At which pressure does the lattice parameter a of MgCdTe2 (P3m1) reach 4.5023 Å, within 0.0100 Å? I answer this with PBEsol calculations in Quantum ESPRESSO 7.5. The settings I can compute are limited to 0, 2, 4 and 8 GPa.

My first run is at 0 GPa. It gives 4.5778 Å. Result so far: too high. It is known that pressure usually shortens the lattice parameters, which points to 4 GPa. That run gives 4.4483 Å. Fitting a straight line to the last two runs, I expect the target near 2.3 GPa. The run at 2 GPa, the nearest option, gives 4.5069 Å. This meets the target within the tolerance, which ends the search after three runs.